The task is to find a band gap of 4.0 eV, within 0.2 eV, among 11 films with (101) faces. Candidates are calculated one at a time using r2SCAN+rVV10 in the unnamed code.

For each candidate, the mean nearest-neighbour distance is known from earlier calculations and is shown below.

| candidate | crystal structure | film | mean nearest-neighbour distance (Å) |
|---|---|---|---|
| HfGeO4(101) | I4_1/a | 4.4 Å | 1.789 |
| Ba3Sc2O6(101) | I4/mmm | 12.1 Å | 2.192 |
| CoSn2(101) | I4/mcm | 8.2 Å | 2.580 |
| NiRuSi4(101) | P4/mmm | 9.5 Å | 2.324 |
| SrAlGaSe4(101) | P4/nbm | 9.6 Å | 2.448 |
| BeO(101) | P4_2/mnm | 11.6 Å | 1.571 |
| Ba3Lu2O6(101) | I4/mmm | 4.2 Å | 2.228 |
| NiIrSn4(101) | P4/mmm | 10.9 Å | 2.675 |
| Nb2Ni(101) | I4/mcm | 11.4 Å | 2.523 |
| ZrSiO4(101) | I4_1/a | 12.9 Å | 1.716 |
| YVO4(101) | I4_1/a | 13.7 Å | 1.804 |

In earlier results for films with (101) faces, the mean nearest-neighbour distance and the band gap mostly moved in opposite directions, with a larger mean nearest-neighbour distance matching a smaller band gap. This informs which candidate comes next. First, Ba3Lu2O6(101): the result is 2.9 eV. The value is short of the target, so we pick Ba3Sc2O6(101), whose mean nearest-neighbour distance is smaller at 2.192 Å. The calculation gives 2.8 eV. Ba3Sc2O6(101) did not follow the expected trend: its result lies further from the target. Other factors besides the mean nearest-neighbour distance matter, and the search continues. To raise the value, the next candidate has a smaller mean nearest-neighbour distance. This is YVO4(101) at 1.804 Å, giving 3.3 eV. To raise the value, the next candidate has a smaller mean nearest-neighbour distance. This is ZrSiO4(101) at 1.716 Å, giving 4.1 eV. With this, the crystal that was looked for is found.